The task is to find, among 12 crystals of space group R3m, one whose volume per atom is 14.013 Å³, within 0.500 Å³. I calculate candidates one by one with r2SCAN in the unnamed plane-wave code.

The mean atomic mass is known for all candidates, as listed below.

```
candidate   mean atomic mass (u)
TiCrCN                        31
Hf2PC                        100
MgBe3Te2S2                    46
GaInSbAs                      95
TaC                           96
Re3WTe4S4                    115
Ti3Co7Mo3                     65
Si7Pb3                        82
YSc3InN5                      41
V2MnCoBi2                    106
AlGa4As4N                     62
ZrTiSiN                       45
```

The choice follows a trend from earlier results for crystals of space group R3m: a higher mean atomic mass mostly comes with a larger volume per atom. I start with Re3WTe4S4, which gives 21.863 Å³. The value is too high. Next is Si7Pb3, with a lower mean atomic mass of 82 u, and it gives 25.562 Å³. Si7Pb3 breaks the rule of thumb and lands further from the target. The mean atomic mass is only part of it. Since the result lies above the target, I pick TiCrCN, whose mean atomic mass is lower at 31 u. It gives 9.425 Å³. The linear estimate from the last two results points to a mean atomic mass of about 46 u. MgBe3Te2S2 is nearest among those left, with 46 u, and comes out at 20.598 Å³. A linear estimate places the target at a mean atomic mass near 37 u. Among the remaining crystals, YSc3InN5 with 41 u is closest. It gives 12.269 Å³. That is too low, so I take a crystal with a higher mean atomic mass next: ZrTiSiN, whose mean atomic mass is 45 u. It gives 14.081 Å³. It falls within the tolerance, so this crystal is the one, found after six runs.